**Finding the strain along [11-20] under uniaxial stress that gives Sb2TeSe2 (R-3m) a target transverse strain**

We search for the strain along [11-20] under uniaxial stress that sets the transverse strain of Sb2TeSe2 (R-3m) to 0.7 % within 0.1 %. Each run uses MACE-MPA-0+D3(BJ) in MACE 0.3.16. Calculations are available only at -2, -1, +1 and +2 %.

We begin with -1 %, which gives 0.4 %. The result to date is too low. The next step follows from the fact that a crystal that is stretched in one direction usually shrinks across it. Setting -2 % gives 0.7 %. The search is complete after two runs, as this result lies within the tolerance.